Question: at which pressure does the lattice parameter c of H4CSN2 (Pnma) reach 5.265 Å, within 0.006 Å? Answered with r2SCAN+D3(BJ) calculations in the unnamed code. Only the settings 0, 1.5, 3 and 4.5 GPa are open for runs.

At 0 GPa the calculation gives 5.369 Å.

So far the result is too high. Because pressure usually shortens the lattice parameters, the search moves to 1.5 GPa. The result there is 5.295 Å.

Still short of the target. Going further, to 4.5 GPa, gives 5.243 Å.

A straight line through the last two runs reaches the target at about 3.2 GPa. Nearest available setting: 3 GPa, giving 5.265 Å.

This is within the tolerance, so the search ends.